### Finding the strain along [001] under uniaxial stress that gives FeNi9Pt2 (P4/mmm) the wanted transverse strain

This search concerns FeNi9Pt2 (P4/mmm). We want the strain along [001] under uniaxial stress at which its transverse strain is 0.40 %, within 0.07 %. All runs use PET-OMat-S in UPET. The available settings are -2, -1, +1 and +2 %. No other values can be used.

The search starts at -2 %, with a result of 0.78 %. So far the result is too high. We use a known fact here: a crystal that is stretched in one direction usually shrinks across it. This points to -1 %, which gives 0.38 %.

That meets the target of 0.40 %. No more runs are needed. By interpolation between the runs, the value 0.40 % lies at about -1.05 %.